# Se (Pmma): the biaxial strain in the (100) plane at which a target density is reached

The density of Se (Pmma) is to be brought to 6.06 g/cm³, within 0.01 g/cm³, by choice of the biaxial strain in the (100) plane. Runs at several settings are calculated with PBEsol in GPAW 26.7.0. Runs can be performed at the following settings only: -1.2, 0, +1.2 and +2.4 %.

First, +1.2 % is tried. This gives 5.95 g/cm³.

Because stretching a crystal usually lowers its density, a value that is too low indicates on which side the next setting should lie. The setting -1.2 % was taken and yielded 6.06 g/cm³. Since the tolerance is satisfied, the search stops at this point, after two runs.